# Which of the crystals of space group Imma has the wanted formation energy

The question was which of 15 crystals of space group Imma had a formation energy of −2.28 eV/atom, within 0.10 eV/atom. I calculated the formation energy for one candidate at a time with r2SCAN in the unnamed code.

For each candidate, the mean nearest-neighbour distance from earlier calculations is shown in the table.

| candidate | mean nearest-neighbour distance (Å) |
|---|---|
| Na2AlNiF7 | 1.929 |
| BaTi2SnO7 | 2.021 |
| LuZr2AlO7 | 2.063 |
| LiTaTeO6 | 1.990 |
| ScZnAlO4 | 1.956 |
| CsNbWO6 | 2.063 |
| LaHfNO2 | 2.151 |
| Cd2AgCCl | 2.441 |
| LiWAsO6 | 1.902 |
| TbAl4 | 2.768 |
| Y2Cu2SeSO2 | 2.325 |
| PtSnS4 | 2.426 |
| WSnS4 | 2.435 |
| PtSnSe4 | 2.554 |
| PtSnTe4 | 2.747 |

In earlier results for crystals of space group Imma, the formation energy was mostly higher when the mean nearest-neighbour distance was larger, which I used to pick the next candidate.

I started with PtSnTe4, which gave −0.27 eV/atom. Since the value was too high, I went for Y2Cu2SeSO2, with a smaller mean nearest-neighbour distance of 2.325 Å. It came out at −2.23 eV/atom. That was within the tolerance of the target, so this crystal was the one I was looking for.